**InP (zinc blende): matching a target density through the share of In replaced by Ga**

The task was to find the share of In replaced by Ga that brought the density of InP (zinc blende) to 4.54 g/cm³, within 0.03 g/cm³. Each run was a PBEsol calculation done in Quantum ESPRESSO. We could only run calculations at 0, 25, 50, 75 and 100 %, so we limited the search to these settings.

Our first run was at 100 %. It gave 4.17 g/cm³. We had started at one end of the range, and the result there was already too low. Because no setting lay further out on that side, the search could only continue in the other direction. The next run used 75 % and returned 4.36 g/cm³. We drew a straight line through the last two results. It crossed the target at about 51 %, so we ran the nearest available setting, 50 %, and got 4.53 g/cm³. That was close enough, and the search ended here.